# Which of the crystals that contain zirconium meets a Debye temperature target

Of 10 crystals that contain zirconium, which reaches a Debye temperature of 370.4 K (tolerance 10.0 K)? Each candidate is calculated in turn with PET-OMAD-S in UPET. Mean nearest-neighbour distance of each candidate, from earlier calculations:

\begin{tabular}{lrr}
\hline
candidate & structure & mean nearest-neighbour distance (Å) \\
\hline
ZrHf2MoN4 & P3m1 & 2.235 \\
ZrMoSi & Fmmm & 2.613 \\
Zr3Si3N8 & P31c & 1.823 \\
Zr4As3N & Pm-3m & 2.620 \\
ZrTaN2 & P-3m1 & 2.231 \\
Zr2SiC & Pmc2\_1 & 2.334 \\
ZrSiO & P4/nmm & 2.229 \\
ZrMo5N6 & C2/m & 2.148 \\
ZrS2 & Pca2\_1 & 2.526 \\
Zr4AgAu & P4/mmm & 2.966 \\
\hline
\end{tabular}

Earlier results for crystals that contain zirconium show that a larger mean nearest-neighbour distance mostly goes with a lower Debye temperature. This guides the choice of the next candidate.

1. Run 1: ZrTaN2. Result 568.3 K.
2. Since the value is above the target, ZrMoSi follows, with its larger mean nearest-neighbour distance of 2.613 Å. It gives 466.7 K.
3. A larger mean nearest-neighbour distance should lower the result. Candidate Zr4AgAu (2.966 Å) gives 217.1 K.
4. From a linear estimate the target lies at a mean nearest-neighbour distance of about 2.749 Å. Zr4As3N, with 2.620 Å, comes nearest of those left and gives 377.0 K.

This crystal is the one sought. Search complete.